**Tuning the density of Al (fcc) through the pressure**

Question: at which pressure does the density of Al (fcc) reach 3.201 g/cm³, within 0.020 g/cm³? Calculations with r2SCAN in VASP answer it. We can run at 0, 4, 8, 12 and 16 GPa only.

At 8 GPa, the first run gives 3.036 g/cm³.
Because pressure raises the density, a value that is too low points to 16 GPa as the next setting. It gives 3.214 g/cm³.
The target, 3.201 g/cm³, is reached within tolerance, so the search ends here after two runs.
Interpolation between the runs puts exactly 3.201 g/cm³ at about 15.42 GPa.